Question for this entry: which of the 15 crystals of space group Cmmm reaches a mean nearest-neighbour distance of 3.023 Å (within 0.050 Å)? Each candidate gets its own r2SCAN+rVV10 calculation in the unnamed plane-wave code. Known beforehand for all candidates: the mean atomic mass, as follows.

```
candidate    mean atomic mass (u)
Sn3PbO8                      57.6
Ba4MgZr5O15                  50.8
Pb3TeS2                     135.6
Hf4C3O                       95.7
SiGeSn2O8                    38.8
SrCaZr2O6                    40.6
Si3GeO8                      23.7
Ge3PbO8                      46.1
Zr4C3O                       52.1
Ba3Ni                       117.7
ZnCd2Co6Si3                  60.7
Ba4Zr5SnO15                  54.6
Ba3Cu                       118.9
Ti4C3O                       30.4
HfSnO4                       60.2
```

Previous results for crystals of space group Cmmm link a higher mean atomic mass with a larger mean nearest-neighbour distance in most cases, and I choose the next candidate with that in mind.

1. For SrCaZr2O6, the first candidate, the result is 2.174 Å.
2. Too low. I moved to Ba3Ni, whose mean atomic mass is higher (117.7 u), and got 3.048 Å.

Good enough: this crystal meets the target, and it took two runs.